For TaW (Cmmm), the biaxial strain in the (001) plane is varied until the volume per atom is within 0.03 Å³ of 16.87 Å³. The runs use PBEsol in the unnamed plane-wave code. Results can be obtained for -1.2, 0, +1.2 and +2.4 %, and for no setting in between or beyond.

Starting at 0 %, the result is 16.50 Å³. The last result is too low. Given that stretching a crystal usually gives it more volume, the search moves to +2.4 %. This setting yields 16.88 Å³. The run at +2.4 % gives 16.88 Å³, which meets the target of 16.87 Å³ after two runs. Exactly 16.87 Å³ would correspond to about +2.34 %, by interpolation between runs.